## The electron affinity of SbAsTe2S (single layer) and the biaxial strain in its plane needed to reach a given value

Using PBE0@PBE in GPAW 26.7.0, we search for the biaxial strain in its plane at which the electron affinity of SbAsTe2S (single layer) equals 3.85 eV to within 0.04 eV. All crystal structures had first been relaxed with PBE, and the calculations were then carried out on those structures. We should keep in mind that runs are possible only at -1, 0, +1 and +2 %.

Our first run is made at 0 % and returns 3.77 eV. We are below the target and need a second point to see which way to go. At +1 % the calculation gives 3.96 eV. The target of 3.85 eV falls between the results for 0 % and +1 %, two adjacent settings, and neither is close enough to count. We therefore report the closer one, 0 %, with 3.77 eV, and note that a linear estimate puts the target at about +0.4 %.